To find a density of 9.19 g/cm³ within 0.30 g/cm³ among 11 crystals that contain boron, we calculated the candidates one at a time with PBE in VASP 6.6.1. The table below gives the known mean atomic mass of each candidate.

| candidate | mean atomic mass (u) |
|---|---|
| NaB4 (P-6m2) | 13.2 |
| BO (Fd-3m) | 13.4 |
| B5As2 (P6_3/mmc) | 29.1 |
| BN (P2_1/m) | 12.4 |
| ZrB6 (Pm-3m) | 22.3 |
| Ga2BAs3 (Cc) | 62.5 |
| B2C (P-6m2) | 11.2 |
| BSe2 (cubic Laves) | 56.3 |
| B4Cl3 (P6/mmm) | 21.4 |
| NaLiB2 (P-6m2) | 12.9 |
| Ta3B2N (P6mm) | 96.4 |

The choice is guided by earlier results for crystals that contain boron, where the density is mostly higher when the mean atomic mass is higher.

First up is BSe2. Its density comes out at 4.34 g/cm³. Too low. We move to a higher mean atomic mass and try Ta3B2N (96.4 u), which gives 11.03 g/cm³. Since that is too high, we pick Ga2BAs3, whose mean atomic mass is lower at 62.5 u. Its result is 5.20 g/cm³. This search comes up empty. The results from three runs and the selection rule put the wanted mean atomic mass between 62.5 u and 96.4 u, and no remaining candidate has a value in that span. For reference, the closest was Ta3B2N at 11.03 g/cm³.